### Biaxial strain in the (001) plane required for a specified mean nearest-neighbour distance in Ga3AlAs4 (P-4m2)

This memo records a search for the biaxial strain in the (001) plane at which Ga3AlAs4 (P-4m2) has a mean nearest-neighbour distance of 2.475 Å, within 0.001 Å, using PBE in the unnamed plane-wave code. Only the settings -1, 0, +1 and +2 % can be run.

The first run, at 0 %, gives 2.484 Å. Value so far: too high. Known behaviour: stretching a crystal usually moves its atoms apart. Next setting: −1 %, result 2.475 Å. The result meets the target of 2.475 Å within tolerance. The search ends after two runs.